Biaxial strain in the (100) plane and the band gap of Zr3TiO8 (C222)

We seek the biaxial strain in the (100) plane at which Zr3TiO8 (C222) has a band gap of 5.40 eV, within 0.01 eV. The answer comes from GLLB-SC calculations in GPAW. A separate relaxation with PBEsol gave the crystal structures used here. The calculations can be done at -2.25, -1.5, -0.75 and 0 % only.

First, a run at -1.5 %. It gives 5.44 eV. The result exceeds the target. We need a second point to find the direction. At -2.25 % we get 5.40 eV. The value falls within the tolerance. The search took two runs in all.